At which biaxial strain in the (0001) plane does the volume per atom of Ni3Pd3Si2Ge (P-6) come to 12.46 Å³, within 0.01 Å³? Calculations with PBEsol in SIESTA 5.4.2 answer this. Results are available for -3, -2, -1 and 0 %, and nowhere in between.

The first run, at 0 %, gives 12.65 Å³. The value so far is too high. Since stretching a crystal usually gives it more volume, the next run uses -2 %, which gives 12.53 Å³. The last two runs, joined by a straight line, point to about -3.2 %. The nearest setting available is -3 %, and it gives 12.46 Å³. Since this lies within the tolerance of the target, no further runs are needed.